Target for this search: an in-plane stress of −8.52 GPa for NiCu (R-3m), within 0.80 GPa, set by choosing the biaxial strain in the (0001) plane. The runs are done with PET-OMat-S in UPET. Runs are possible only at the following settings: -2, -1, +1 and +2 %.

At +2 %, the first result is 6.45 GPa.

The value so far is too high. Because more stretching needs more tensile stress, the next run uses +1 %, which gives 3.45 GPa.

Next, −2 % is chosen as the setting nearest to −3.0 %, where a straight line through the last two runs meets the target. It gives −8.61 GPa.

Being within the tolerance, this result concludes the search.